We search 10 crystals that contain tellurium for one with a bulk modulus of 63.7 GPa within 1.0 GPa, calculating the bulk modulus with Stillinger-Weber in LAMMPS 22 Jul 2025 for one candidate at a time. Earlier calculations provide the mean nearest-neighbour distance for every candidate, as the following table shows.

| candidate | mean nearest-neighbour distance (Å) |
|---|---|
| Cd4HgTe3Se2 (R3m) | 2.6934 |
| Zn3Cd3Te2Se2S2 (Pm) | 2.4889 |
| Hg4Te3S (P-43m) | 2.6520 |
| Cd3TeSeS (P3m1) | 2.6037 |
| Zn3Cd2TeSe4 (Imm2) | 2.5318 |
| Zn4Te2SeS (Pmm2) | 2.4719 |
| Cd3Hg2Te3Se2 (R3m) | 2.6999 |
| Zn5Te2SeS2 (C222_1) | 2.4664 |
| Zn4Cd6TeSe3S6 (P1) | 2.4564 |
| Zn2HgTe3 (P1) | 2.7402 |

For crystals that contain tellurium, earlier results link a larger mean nearest-neighbour distance to a lower bulk modulus in most cases, which directs the search.

The first candidate, Zn4Te2SeS, gives 81.1 GPa.

To bring the value down, we select Cd3TeSeS, whose mean nearest-neighbour distance of 2.6037 Å is larger, and obtain 50.0 GPa.

The straight line through the last two results meets the target at a mean nearest-neighbour distance of about 2.5456 Å, so Zn3Cd2TeSe4, with 2.5318 Å, comes next. It gives 61.2 GPa.

A linear estimate from the last two points suggests a mean nearest-neighbour distance near 2.5158 Å. The closest remaining candidate is Zn3Cd3Te2Se2S2, at 2.4889 Å, giving 64.1 GPa.

The calculation for Zn3Cd3Te2Se2S2 gives 64.1 GPa, which meets the target.